The question is which of 12 crystals that contain silver reaches a band gap of 3.51 eV, within 0.09 eV. Candidates are calculated one after another using HSE06 in the unnamed code. From earlier calculations, formation energy for each candidate is as follows.

```
candidate      structure  formation energy (eV/atom)
Ga2CuAgTe2SeS         P1                      -0.491
InAgS2              R-3m                      -0.473
ScAgO2              R-3m                      -2.402
Al2Ag2TeSe3           C2                      -0.692
Al5Ag               Pmmm                       0.015
InAg3             I4/mmm                      -0.074
Al2NiAg          Heusler                      -0.287
CdAgAuSiS4           I-4                      -0.475
Ag2SiTe3          Cmc2_1                      -0.165
Cu2AgSn             Amm2                       0.015
Li2Al3AgTe6         P31m                      -0.598
CuAg2Sn3            R-3c                       0.084
```

For crystals that contain silver, earlier calculations found a smaller band gap mostly where the formation energy is higher. The next candidate is picked on that basis.

Ag2SiTe3 is calculated first and gives 1.30 eV. That is below the target, so the next candidate should have a lower formation energy: Al2Ag2TeSe3, whose formation energy is -0.692 eV/atom. It gives 2.17 eV. Since the value is too low, ScAgO2 is tried next for its lower formation energy of -2.402 eV/atom. It gives 3.54 eV. Found after three runs: this crystal is within the tolerance of the target value.